Finding the pressure that gives NaLi3H8N4 (C2) a target maximum zone-centre phonon frequency without LO shift

At which pressure does the maximum zone-centre phonon frequency without LO shift of NaLi3H8N4 (C2) reach 3413.5 cm⁻¹, within 0.9 cm⁻¹? This is answered here by calculations with PBEsol in the unnamed code. For reference, the available settings are 0, 1.5, 3 and 4.5 GPa, and no others.

Starting at 0 GPa, the calculation gives 3395.2 cm⁻¹. Since the first run already used the outermost setting and fell short, only one side of the range is left to try. With 3 GPa, the value comes out at 3406.3 cm⁻¹. A linear estimate based on the two most recent runs points to about 4.9 GPa. Running at the nearest setting, 4.5 GPa, gives 3413.4 cm⁻¹. With this, the target of 3413.5 cm⁻¹ is reached within the tolerance, and no further runs are needed.